# A step-by-step screen of crystals that contain niobium for a wanted density

In this example we have 13 crystals that contain niobium and want to find one whose density is 6.81 g/cm³, within 0.40 g/cm³. The density is calculated for one candidate at a time, using optB88-vdW in VASP. For each candidate the mean atomic mass is known in advance, as the following table shows.

\begin{tabular}{lrr}
\hline
candidate & structure & mean atomic mass (u) \\
\hline
NbP & I4\_1md & 62 \\
TiNbAlC & P-6m2 & 45 \\
NbRe2 & I4/mmm & 155 \\
Ba2TiNbO6 & P4/mmm & 51 \\
Nb3In & P4/mmm & 98 \\
Hf3Ti2NbN6 & Amm2 & 67 \\
NbMoN2 & P6\_3/mmc & 54 \\
HfTa2NbGa2Co6 & P3m1 & 94 \\
ZrNb3N4 & P-6m2 & 53 \\
NbSnS4 & P-6m2 & 57 \\
TaNbN2 & P4/mmm & 75 \\
TaNbW2 & C2/m & 160 \\
HfTa2NbCo6Ge2 & P3m1 & 94 \\
\hline
\end{tabular}

To choose among the candidates, we rely on earlier results for crystals that contain niobium. In those, a higher mean atomic mass has mostly been accompanied by a higher density.

Our first choice is TiNbAlC. Its density turns out to be 5.21 g/cm³.

The result is too low. Following our rule, we turn to NbP, which has a higher mean atomic mass of 62 u, and obtain 6.32 g/cm³.

Estimate by straight line: mean atomic mass ≈ 70 u. Next Hf3Ti2NbN6 (67 u): 10.16 g/cm³.

At this point the search has come to an end without a match. Judging from the results so far and the rule that guided the search, the crystal we are looking for should have a mean atomic mass between 62 u and 67 u. However, none of the candidates we have not yet tried falls in that range, so there is nothing left to test. The closest result we obtained was that of NbP, at 6.32 g/cm³, after three runs in total.